# Searching crystals of space group Cmcm that contain oxygen for a target density

Which of 11 crystals of space group Cmcm that contain oxygen has a density of 5.64 g/cm³, within 0.20 g/cm³? The density is calculated with LDA in SIESTA 5.4.2, one candidate at a time.

For guidance, the mean atomic mass of each candidate is given here.

```
candidate	mean atomic mass (u)
CaRuO3	37.8
LiTaO3	47.2
WO3	58.0
PbBiClO2	96.7
K2SiO3	25.7
Ba2SrO3	68.4
Pb2O3	92.5
Al2SnO5	31.6
BaZnSO	62.7
WMoO6	47.0
BaSO4	38.9
```

Earlier results for crystals of space group Cmcm that contain oxygen show that a higher mean atomic mass mostly goes with a higher density. This guides the choice.

First calculated is PbBiClO2: 8.53 g/cm³. Too high, so the search moves to a lower mean atomic mass and takes BaZnSO (62.7 u), which yields 5.64 g/cm³. This crystal is the one sought, and the search ends.